The task is to find the share of Zr replaced by Hf that brings the formation energy of Zr2TeSO2 (P2_1) to -2.304 eV/atom, within 0.002 eV/atom. Each run uses MACE-MPA-0 in MACE 0.3.16. Only the settings 0, 25, 50, 75 and 100 % are available for this search.

At 100 %, the first calculation gives -2.312 eV/atom.

The opening run takes the outermost setting and falls short of the target. No setting lies further out, so the next candidate is 50 %. It gives -2.296 eV/atom.

By a linear estimate from the last two runs, the target lies at about 75 %. At the nearest setting, 75 %, the result is -2.305 eV/atom.

This lies within the tolerance, so the search stops here.